## Density screening across crystals of space group R3m

Which of these 16 crystals of space group R3m reaches a density of 6.8 g/cm³, to within 0.2 g/cm³? Candidates were calculated one by one, PET-MAD-S 1.6+D3(BJ) in UPET 0.3.1. Candidates with their known mean atomic mass:

| candidate | mean atomic mass (u) |
|---|---|
| KBrO3 | 33.4 |
| ZnGaTlO4 | 57.6 |
| Si6SnC7 | 26.5 |
| Al2O3 | 20.4 |
| Cd2Hg2Te3Se | 136.0 |
| GaAlAs2 | 61.6 |
| Al8As5P3 | 42.7 |
| MoTeS | 85.2 |
| BeGeS3 | 35.6 |
| ZnCd3Te3S | 102.2 |
| Y2Sc3Al2N7 | 33.2 |
| Cd7Se3S4 | 82.3 |
| AlBSbAs | 58.6 |
| In5Sb3P2 | 100.1 |
| MgCdSeS | 61.9 |
| WTeS | 114.5 |

The choice is guided by earlier results for crystals of space group R3m, where a higher mean atomic mass mostly came with a higher density.

The first run, for GaAlAs2, gives 4.5 g/cm³. Below target, so the next candidate has a higher mean atomic mass: ZnCd3Te3S at 102.2 u. It gives 5.6 g/cm³. Too low, so next a crystal with a higher mean atomic mass: Cd2Hg2Te3Se (136.0 u), which gives 6.8 g/cm³. That is close enough to 6.8 g/cm³ to be within the tolerance, so this crystal is the one sought.